For KLi2BN2 (I4/mmm), the biaxial strain in the (110) plane is varied until the calculated minimum direct gap equals 3.865 eV within 0.007 eV. All runs use PBEsol in Quantum ESPRESSO 7.5. The crystal structures were relaxed beforehand with a different method, LDA. Calculations are available only at the settings 0, +0.5, +1 and +1.5 %.

The search begins at +1 %, where the result is 3.909 eV. This is too high. A single run does not show which way the setting should move, so a second run is made at +1.5 %. It gives 3.865 eV. This meets the target of 3.865 eV within the tolerance, and the search concludes after two runs.